Search over share of Al replaced by Ga for a target bulk modulus in Al3InO6 (R3)

The search described below seeks the share of Al replaced by Ga at which Al3InO6 (R3) has a bulk modulus of 191.04 GPa, within 1.00 GPa, with every run done with PBE in the unnamed plane-wave code. Runs are available at 0, 33.3, 66.7 and 100 % and at no other settings, which means the setting in question can only be one of these.

The search begins at 66.7 %, where the result is 186.65 GPa. Being too low, this value calls for a second run to settle the direction, made at 100 % and giving 179.29 GPa. From a straight line through the last two runs, the target should be reached at about 47 %. The next run is therefore made at 33.3 %, the nearest setting available, and gives 191.42 GPa. This satisfies the tolerance, and the search is complete.

Each run mentioned above appears in the table that follows, listed in the sequence in which it was made.

```
share replaced (%),bulk modulus (GPa)
66.7,186.65
100,179.29
33.3,191.42
```